We determine, with PBEsol in VASP 6.6.1, the pressure at which Ba2VBiN4 (P4mm) attains a volume per atom of 15.3 Å³ to within 0.1 Å³. The accessible settings are restricted to 0, 4, 8 and 16 GPa.

The first run, at 0 GPa, gives 17.6 Å³. The current value is too high, and pressure lowers the volume per atom. The search therefore moves to 8 GPa, with 16.3 Å³. The linear estimate is about 14.2 GPa. Its nearest available setting, 16 GPa, returns 15.3 Å³. This is within tolerance of the target, and no further runs are needed.